I wanted to find which of 15 crystals of space group Cm has a mean nearest-neighbour distance of 2.6902 Å, within 0.0300 Å, calculating the mean nearest-neighbour distance for one candidate at a time with PBEsol in VASP. Known mean atomic mass of the candidates:

| candidate | mean atomic mass (u) |
|---|---|
| La4B2N2O3 | 59 |
| ScAl2B5P8 | 25 |
| Al3In3As4P2 | 66 |
| GaB2PN2 | 25 |
| CdHg2S3 | 102 |
| Mg3Zn3Se5S | 58 |
| Al4In2As5P | 62 |
| Co4NiCu5 | 61 |
| TaNb2Al7Co2 | 56 |
| ZnCdTe2 | 108 |
| Ta3V3B8 | 56 |
| Al3In5Sb4As2P2 | 85 |
| HfTi | 113 |
| ScNbSiGeTe8 | 105 |
| Ti2FeTe3Se | 88 |

To choose among the candidates, I rely on earlier results for crystals of space group Cm, which show that those with a higher mean atomic mass mostly have a larger mean nearest-neighbour distance. Starting candidate: ScAl2B5P8, result 2.0669 Å. The result is below the target. Next came Al3In3As4P2, with a higher mean atomic mass of 66 u, which gave 2.4736 Å. From a straight line through the last two results, the target lies at a mean atomic mass of about 88 u. The run for Ti2FeTe3Se, the nearest remaining candidate at 88 u, gave 2.5485 Å. To bring the value up, I picked CdHg2S3, with a higher mean atomic mass (102 u), and got 2.5371 Å. Against the rule of thumb, CdHg2S3 moved away from the target. Since the mean atomic mass does not decide everything, I carried on. Since the value falls short of the target, I took ZnCdTe2, whose mean atomic mass is higher at 108 u. The result was 2.6777 Å. The calculation for ZnCdTe2 gave 2.6777 Å, which meets the target of 2.6902 Å. The search took five runs.